## Target mean nearest-neighbour distance of SnSe (rock salt): determination of the share of Sn replaced by Ca

Calculations with PBEsol in SIESTA 5.4.2 determine the share of Sn replaced by Ca at which the mean nearest-neighbour distance of SnSe (rock salt) comes to 2.972 Å, within 0.003 Å. Settings other than 0, 25, 50, 75 and 100 % are not available.

First run: 25 %, with 2.991 Å. Too high. One run gives no direction, so a second is made at 0 %: 3.004 Å.

The last two runs, joined by a straight line, reach the target at about 62 %. The run at 50 %, the nearest setting, yields 2.973 Å. This meets the target within the tolerance, and no further runs are needed.